# Finding a crystal with a chosen mean nearest-neighbour distance among crystals of space group Pmm2

The mean nearest-neighbour distance of 16 crystals of space group Pmm2 is to be calculated with PBEsol in VASP 6.6.1, one candidate at a time, until one meets 2.4865 Å within 0.0300 Å.

Each candidate's mean atomic mass, already known, appears in the table below.

| candidate | mean atomic mass (u) |
|---|---|
| Sn2SeS | 87.11 |
| MgZr2PbS6 | 60.63 |
| TiTaAl3Co3 | 60.82 |
| Fe2Ni4PtIr | 91.72 |
| Ga5BAs6 | 67.41 |
| MnFe2Ni4Pt | 74.56 |
| ScCuSn2O6 | 44.19 |
| Ag2Pt2WMo3 | 134.70 |
| AlIn3SbN3 | 66.90 |
| MnCoNi3Pt3 | 109.40 |
| Al5Ag2IrRu | 71.55 |
| Co7PdSi4 | 52.61 |
| TiMoSi2 | 50.00 |
| Sc2ZnAuGe2 | 82.92 |
| In2B2Sb3As | 86.43 |
| TiSnPb2O6 | 67.70 |

Since earlier results for crystals of space group Pmm2 show a higher mean atomic mass mostly accompanying a larger mean nearest-neighbour distance, the search among them relied on this tendency.

1. We begin with MnCoNi3Pt3, which gives 2.5538 Å.
2. Since the result lies above the target, we turn to a crystal with a lower mean atomic mass, namely Fe2Ni4PtIr (91.72 u), which yields 2.4917 Å.

Since this result lies within the tolerance, the crystal is the one sought, and no further candidates were needed.